# Zr2N2O (I4/mmm): choice of pressure for a target density

This entry looks for the pressure at which Zr2N2O (I4/mmm) has a density of 4.364 g/cm³, within 0.006 g/cm³. The runs use PBEsol in VASP. Runs are available only at 0, 1.5, 3 and 4.5 GPa.

The search starts at 0 GPa. The result there is 4.283 g/cm³. A value that is too low calls for a change of setting. It is known that pressure raises the density. This points to 1.5 GPa. With 1.5 GPa, the value is 4.324 g/cm³. A linear estimate from the last two runs puts the target near 3.0 GPa. The run is made at 3 GPa, the closest available setting. The result is 4.364 g/cm³. That is within the allowed distance from 4.364 g/cm³. The search is complete.